This record addresses the following question: which of 12 crystals of space group C2/m has a formation energy of -2.5695 eV/atom, within 0.1000 eV/atom? The formation energy is calculated for one candidate at a time with MACE-MPA-0 in MACE 0.3.16.

The table below lists, for each candidate, the mean nearest-neighbour distance obtained in earlier calculations.

\begin{tabular}{lr}
\hline
candidate & mean nearest-neighbour distance (Å) \\
\hline
Bi4SbIO4 & 2.51 \\
Fe3Ni8Pt & 2.51 \\
Hf2In2O7 & 2.01 \\
Y4PIO4 & 2.39 \\
MgAl10In & 2.86 \\
Cr5Te8 & 2.72 \\
Ga4SiO8 & 1.84 \\
Mg2ZnCd3O6 & 2.22 \\
CaMg2Hg3O6 & 2.06 \\
Zn2Sn3O8 & 2.06 \\
MgZn2Hg2O5 & 2.15 \\
Sc2Sn2O7 & 1.99 \\
\hline
\end{tabular}

Among crystals of space group C2/m, a larger mean nearest-neighbour distance has mostly gone with a higher formation energy in earlier results, and the search uses this as a guide.

1. The first calculation, for Mg2ZnCd3O6, yields -1.7163 eV/atom.
2. As the result exceeds the target, the next candidate should have a smaller mean nearest-neighbour distance. Sc2Sn2O7, with 1.99 Å, yields -2.5342 eV/atom.

This value lies within the tolerance, which identifies the crystal sought. The search stops after two runs.